Targeting a prescribed lattice parameter c of Li4MgGeO4 (C2/m) via the pressure

The target is a lattice parameter c of 5.53 Å ± 0.01 Å for Li4MgGeO4 (C2/m). The pressure is varied and each setting is evaluated with PBEsol in VASP 6.6.1. Calculations are available only at the following settings: 0, 2.5, 5 and 7.5 GPa.

The search starts at 0 GPa, giving 5.60 Å.

The current value is too high. Since pressure usually shortens the lattice parameters, the next run uses 2.5 GPa and gives 5.56 Å.

Taking the last two results as linear gives about 4.4 GPa for the target. The nearest available setting is 5 GPa, with 5.53 Å.

This agrees with the target within the tolerance. The search ends after three runs.